There are 12 crystals of space group R-3c. We need one with a band gap of 6.311 eV within 0.200 eV. Each candidate is run separately with LDA in CP2K 2026.2. Earlier calculations give the volume per atom of each candidate:

| candidate | volume per atom (Å³) |
|---|---|
| ScBSe3 | 21.234 |
| ScBS3 | 18.152 |
| Mg3N2 | 11.906 |
| NaMoO3 | 11.179 |
| CrBO3 | 8.291 |
| Sc2O3 | 11.196 |
| CdSeO3 | 13.922 |
| LaGaO3 | 11.536 |
| Ca3N2 | 17.409 |
| ScBO3 | 9.662 |
| CaCO3 | 11.778 |
| Al2O3 | 8.305 |

In earlier results for crystals of space group R-3c, volume per atom and band gap mostly move in opposite directions. A larger volume per atom points to a smaller band gap. The next candidate is picked on that basis. Start: ScBS3, with a band gap of 1.124 eV. Too low, so we look for a smaller volume per atom. Al2O3 has 8.305 Å³. It gives 6.386 eV. That matches the target of 6.311 eV. This is the crystal sought.